This search varies the strain along [001] under uniaxial stress for KSi2BO6 (P2_12_12_1). The target is a volume per atom of 12.29 Å³, give or take 0.02 Å³. The calculations use r2SCAN in the unnamed code. The settings available for runs are -3, -1.5, 0, +1.5 and +3 %, and no others.

A run at 0 % comes first. It gives 12.24 Å³. The current value is too low. The next setting follows from physics, because stretching a crystal usually gives it more volume. We choose +3 %. It yields 12.48 Å³. Between 0 % and +3 %, the value must pass the target. A run at +1.5 % gives 12.36 Å³. Neither 0 % nor +1.5 % gives a result within the tolerance. Their results lie on either side of 12.29 Å³. Of the two, 0 % comes closer, with 12.24 Å³. A straight line through both results meets the target at about +0.6 %.

The runs appear below in the order in which they were carried out.

| strain (%) | volume per atom (Å³) |
|---|---|
| 0 | 12.24 |
| 3 | 12.48 |
| 1.5 | 12.36 |